The question is at which strain along [0001] under uniaxial stress the volume per atom of TiNi9Mo2 (R3m) reaches 11.90 Å³, within 0.01 Å³. We answer it with EAM calculations in LAMMPS 22 Jul 2025. Only the settings -1, -0.5, 0, +0.5 and +1 % can be used here, so any value in between has to be judged from these runs.

At 0 %, the result is 11.97 Å³.

The current value is too high, and stretching a crystal usually gives it more volume. This points to -1 % as the next setting. The run gives 11.90 Å³.

This is acceptably close to the target of 11.90 Å³, so the search is complete.